The search concerns Se (P3_221) and asks which biaxial strain in the (11-20) plane brings its minimum direct gap to 0.413 eV, within 0.020 eV. The answer is obtained from PBE+D3(BJ) calculations in GPAW. Calculations are available only at 0, +1.2, +2.4 and +3.6 %.

A first calculation at 0 % yields 0.476 eV. A value that is too high at the very edge of the range leaves only one direction open. Accordingly, +1.2 % is tried next, with a result of 0.372 eV. The target of 0.413 eV lies between the results for 0 % and +1.2 %, which are neighbouring settings, but neither result is within the tolerance. The closer of the two is +1.2 %, with 0.372 eV. Linear interpolation between the two results reaches the target at about +0.7 %.